### Finding the pressure at which GeSn3C2 (P3m1) has the volume per atom we want

Take GeSn3C2 (P3m1). We change its pressure until the volume per atom is 20.07 Å³, within 0.08 Å³. The calculations are r2SCAN+rVV10, done in the unnamed code. The catch is that runs exist for 0, 2, 4 and 6 GPa and for nothing in between.

At 4 GPa, the first run gives 18.80 Å³. The value came out too low. What we know is that pressure lowers the volume per atom. So 2 GPa is the sensible next step. It gives 19.40 Å³.

From a straight line through the last two runs, the target sits at roughly -0.2 GPa. Running at 0 GPa, the closest option, gives 20.08 Å³. That is close enough to the target. The search took three runs.

The table below lists every run described so far. They appear in the order in which they were done.

```
pressure (GPa)  volume per atom (Å³)
4                              18.80
2                              19.40
0                              20.08
```